The question is at which pressure the volume per atom of K2InAuI6 (P4/mmm) comes to 39.353 Å³, within 0.400 Å³. It was answered by calculations with PBE using CP2K. No settings other than 0, 2, 4 and 6 GPa can be used in the calculations.

The calculation at 0 GPa, the first of the series, gave 42.514 Å³. Because pressure lowers the volume per atom, a value that is too high indicates on which side the next setting should lie. Accordingly, 4 GPa was tried, with a result of 37.038 Å³. According to a straight line through the two latest results, the target lies at about 2.3 GPa. At 2 GPa, the nearest possible setting, 39.239 Å³ was obtained. This lies within the tolerance, and the search was ended after three runs.